Finding the share of S replaced by P that gives Bi2S2O (P4/nmm) the wanted lattice parameter a

The question is at which share of S replaced by P the lattice parameter a of Bi2S2O (P4/nmm) reaches 3.9534 Å, within 0.0009 Å. We answer it with MACE-MPA-0+D3(BJ) calculations in MACE 0.3.16. We can only run the calculation at a fixed set of settings, namely 0, 5, 12.5 and 25 %.

The first run, at 25 %, gives 3.9432 Å. So the opening run was at the edge of the range, and it gave too low a value. There is no room to go further out, which means every remaining candidate is on one side. We take 12.5 % next and get 3.9537 Å.

Since this is within the tolerance of the target value, there is no need for another run. If we interpolate between the runs, exactly 3.9534 Å would come at about 12.86 %.